### Identifying, among crystals of space group C2/c, a crystal of given band gap

The task is to find which of 9 crystals of space group C2/c has a band gap of 1.2 eV, within 0.2 eV. The band gap is calculated for one candidate at a time with PBEsol in Quantum ESPRESSO 7.5. Earlier calculations give the following values of formation energy for the candidates.

```
candidate	formation energy (eV/atom)
Li2TaNbO6	-2.66
NaZnBO3	-1.94
RbLiF2	-2.84
Ba2HgO3	-1.89
CaTiCl5	-1.94
LaScO3	-3.61
AlInS2	-0.80
CaZnSi2O6	-2.71
SrTe2C2N2	-0.08
```

Within crystals of space group C2/c, earlier results associate a higher formation energy mostly with a smaller band gap, which guides the choice.

The first candidate is AlInS2, with a calculated band gap of 0.4 eV. Since the value falls short of the target, the search moves to a lower formation energy and takes Ba2HgO3 (-1.89 eV/atom). Its result is 1.3 eV. With this result the target of 1.2 eV is met within the tolerance, and the search among the crystals ends here.